This search seeks the biaxial strain in the (001) plane at which the mean nearest-neighbour distance of TaSF2 (P4/mmm) equals 2.1332 Å within 0.0020 Å, computed with PBEsol in GPAW. Calculations are available only at -1, 0, +1 and +2 %.

The run at -1 % returns 2.0891 Å. The value is too low. Since stretching a crystal usually moves its atoms apart, the next setting is +1 %, which gives 2.1182 Å.

The last two results, joined by a straight line, meet the target near +2.0 %. At +2 %, the closest available setting, the value is 2.1327 Å. This satisfies the tolerance, and the search is complete after three runs.